**Searching crystals of space group I-4m2 that contain sulfur for the desired shear modulus**

Which of 10 crystals of space group I-4m2 that contain sulfur has a shear modulus of 12.2 GPa, within 1.0 GPa? The candidates were calculated one at a time with PET-OMAD-S in UPET 0.3.1 to answer this. Earlier calculations give the mean nearest-neighbour distance of every candidate, and these values are collected in the following table.

| candidate | mean nearest-neighbour distance (Å) |
|---|---|
| Zn5Te2SeS2 | 2.44 |
| Mg2Zn2CdS5 | 2.39 |
| LiIn2BiS2 | 2.53 |
| Hg3Te2S | 2.70 |
| Cd3Te2S | 2.68 |
| Zn4BeS5 | 2.26 |
| Sc2GeS4 | 2.54 |
| Mg5Se2S3 | 2.49 |
| Zn3Te2S | 2.50 |
| MgCd4SeS4 | 2.51 |

Among crystals of space group I-4m2 that contain sulfur, a larger mean nearest-neighbour distance has mostly gone along with a lower shear modulus in earlier results, which served as a guide in this search. The search begins with MgCd4SeS4, which gives a shear modulus of 16.0 GPa. To bring the value down, the search moves to a larger mean nearest-neighbour distance and takes LiIn2BiS2 (2.53 Å), which gives 12.1 GPa. This is the crystal the search was looking for, so no further candidates were examined.